This search asks which of 11 crystals that contain oxygen reaches an effective hole mass of 1.66 mₑ, with a tolerance of 0.08 mₑ. The calculations use optB88-vdW in CP2K 2026.2 and treat the candidates one by one. It is important to know that the atomic positions and cell shapes came from an earlier relaxation with r2SCAN.

Earlier calculations have already provided the band gap for every candidate, as shown in the table below.

| candidate | band gap (eV) |
|---|---|
| Zr3HfO8 (Cmmm) | 3.7 |
| LaSn2BiO6 (R-3) | 1.1 |
| HfSnO4 (P-42_1m) | 2.8 |
| CdSnO2 (P2_1/m) | 0.6 |
| Li2MoGeO6 (R-3) | 2.4 |
| NaCNO (R3m) | 4.4 |
| Ta2O5 (C2/c) | 3.2 |
| Ba3SrTa2O9 (P6_3/mmc) | 3.9 |
| HfSn3O8 (Cmmm) | 2.0 |
| CaCu2O2 (I4_1/amd) | 1.5 |
| ScGaSiGeO7 (P1) | 4.0 |

A helpful pattern comes from earlier results for crystals that contain oxygen: when the band gap is larger, the effective hole mass is mostly larger too. We use this to decide where to look.

To get started, we calculate ScGaSiGeO7 and obtain 3.02 mₑ.

The result is too high. Following our rule, we turn to HfSn3O8, which has a smaller band gap of 2.0 eV, and obtain 1.67 mₑ.

So this is the crystal we were looking for, with a result close enough to 1.66 mₑ. The search took two runs.